Among 11 crystals that contain barium I want to find one with a density of states near the Fermi level of 0.74 states/eV per atom, within 0.03 states/eV per atom. The density of states near the Fermi level is computed with PBEsol in GPAW for one candidate after another. For each candidate the volume per atom is already available from earlier calculations. I list them here.

| candidate | volume per atom (Å³) |
|---|---|
| Ba2NbPbO6 (P4/mmm) | 15.15 |
| Ba4Sr (I4/m) | 56.78 |
| BaWO3 (cubic perovskite) | 13.05 |
| BaCu2As2 (I4/mmm) | 19.96 |
| BaHgBi (P-6m2) | 34.97 |
| BaCaAg2Si2 (Pmm2) | 24.59 |
| Ba2ZrRuO6 (Fm-3m) | 13.49 |
| BaFe2BiP (I4mm) | 20.73 |
| BaFe2AsP (I4mm) | 18.22 |
| BaPb (Cmcm) | 40.04 |
| BaZrTe3 (P6_3/mmc) | 32.80 |

Among crystals that contain barium, a larger volume per atom has mostly gone with a higher density of states near the Fermi level in earlier results, so I let that steer the search.

1. The first candidate is BaZrTe3. It gives 0.41 states/eV per atom.
2. The result is too low. The next candidate should have a larger volume per atom, so I take Ba4Sr, with 56.78 Å³, and obtain 1.20 states/eV per atom.
3. From a linear estimate based on the last two results, the target should lie near a volume per atom of 42.82 Å³. The closest remaining candidate is BaPb (40.04 Å³). It gives 0.43 states/eV per atom.

I was aiming for 0.74 states/eV per atom. By the guiding rule and what I have computed, the volume per atom of the crystal I am after should lie between 40.04 Å³ and 56.78 Å³. None of the remaining candidates sits in that interval, so I end the search. The closest was BaPb, at 0.43 states/eV per atom.